The question is which of 16 crystals of three elements has a volume per atom of 13.276 Å³ to within 0.600 Å³. The volume per atom is obtained candidate by candidate from PET-OMat-S calculations in UPET. The following list gives the known mean atomic mass for all candidates.

```
candidate,structure,mean atomic mass (u)
LaY3Al8,C2/m,51.8
Mn2NiSn,Ama2,71.8
Cu2IBr,R3m,83.5
In2NiSn,P4/mmm,101.8
Na2SiO3,Cmc2_1,20.3
GaInP2,Pmc2_1,61.6
Co3Ni3W2,Amm2,90.1
Ni3PtGe4,Pm,82.7
TaMoB4,P-6m2,53.4
EuCoGe3,I4mm,85.8
La2CuPd,P4/mmm,111.9
Hg3PbS4,Pm-3m,117.2
FeCoPd2,Cmmm,81.9
TiTaAg2,P2/m,111.1
Cd3Te2Se,P-6m2,111.9
Zr2TaC,P6_3/mmc,93.9
```

To decide which candidate to try, we rely on earlier results for crystals of three elements, in which those with a higher mean atomic mass mostly also have a larger volume per atom.

We start with Zr2TaC and obtain a volume per atom of 17.240 Å³. Since the result is above the target, we turn to a crystal with a lower mean atomic mass, namely Mn2NiSn (71.8 u). It gives 14.100 Å³. A linear estimate based on the last two results gives a mean atomic mass of about 66.0 u, and GaInP2, with 61.6 u, is closest among the remaining candidates. Its result is 23.529 Å³. The result for GaInP2 does not follow the expected trend and lies further from the target. So the mean atomic mass is not all that counts, and the search goes on. Since the result is above the target, we turn to a crystal with a lower mean atomic mass, namely Na2SiO3 (20.3 u). It gives 13.295 Å³. This crystal satisfies the target of 13.276 Å³, which ends the search.